A search among films that contain silicon for a given ionisation energy

We look among 11 films that contain silicon for one with an ionisation energy of 6.02 eV, within 0.10 eV. The ionisation energy is calculated for one candidate at a time, with PBE+D3 in GPAW. All geometries had been optimized with PBEsol before this work. Earlier calculations give the band gap of each candidate:

```
candidate,crystal structure,film,band gap (eV)
ZnSiN2(11-20),P3m1,9.1 Å,1.12
Si2N2O(110),Cmc2_1,9.4 Å,3.67
SiC(11-20),wurtzite,"4.6 Å, H-capped",3.65
Si5C(100),I-4m2,"5.3 Å, H-capped",0.37
MgSiAs2(110),I-42d,12.6 Å,0.97
BeSiP2(11-20),R3m,7.2 Å,0.55
SrAl2Si2(11-20),P-3m1,8.4 Å,0.44
SiO2(0001),P3_221,7.3 Å,3.69
SnGeSiC(11-20),P3m1,7.4 Å,0.31
Si3N4(0001),P6_3/m,5.8 Å,2.34
SnSiO4(100),Pmn2_1,8.9 Å,0.58
```

Among films that contain silicon, those with a larger band gap mostly have a higher ionisation energy, according to earlier results. The search uses this trend.

We start with SiO2(0001). It gives 8.48 eV. This is too high, so a crystal with a smaller band gap is next: ZnSiN2(11-20), with 1.12 eV. It gives 5.11 eV. Below the target, the search moves to a larger band gap and takes Si3N4(0001) (2.34 eV). This gives 5.96 eV. This crystal is the one sought, and the search stops.